For InCuSe2 (I-42d), the biaxial strain in the (110) plane is sought at which the volume per atom amounts to 24.011 Å³, with a tolerance of 0.030 Å³. Calculations with PBEsol in Quantum ESPRESSO 7.5 serve to find it. The settings open to calculation are restricted to 0, +0.8, +1.6 and +2.4 %.

At +0.8 %, the first run yields 24.208 Å³.

The value obtained so far is too high. Since stretching a crystal usually gives it more volume, the next run is made at 0 %, which gives 24.002 Å³.

The deviation from the target of 24.011 Å³ is within the tolerance, so the search stops here, after two runs in all.